### Search among crystals of space group P-3m1 for a prescribed transverse speed of sound

SevenNet-l3i5 calculations in SevenNet are used to identify, among 9 crystals of space group P-3m1, a crystal whose transverse speed of sound equals 2.0 km/s within 0.1 km/s. One candidate is calculated at a time. For each candidate, the mean nearest-neighbour distance obtained in earlier calculations is summarised in the table below.

\begin{tabular}{lr}
\hline
candidate & mean nearest-neighbour distance (Å) \\
\hline
Ba8S7O & 3.096 \\
Hf3Ta3Al6C10 & 2.108 \\
Ag8O3F & 2.351 \\
Ti2NbN3 & 2.140 \\
Hf3Nb3Al6C10 & 2.112 \\
Ba2SrHf3O9 & 2.260 \\
Ba2SrNb3O9 & 2.234 \\
Hf3V3Al6C10 & 2.075 \\
Co3Ni2Ag & 2.487 \\
\hline
\end{tabular}

The choice of candidates is guided by earlier results for crystals of space group P-3m1, in which those with a larger mean nearest-neighbour distance mostly show a lower transverse speed of sound. Calculation of the first candidate, Co3Ni2Ag, gives 2.7 km/s. The value exceeds the target, so a candidate with a larger mean nearest-neighbour distance is chosen. For Ba8S7O (3.096 Å), 2.0 km/s is obtained. This result is within the tolerance, so this crystal was identified as the one sought.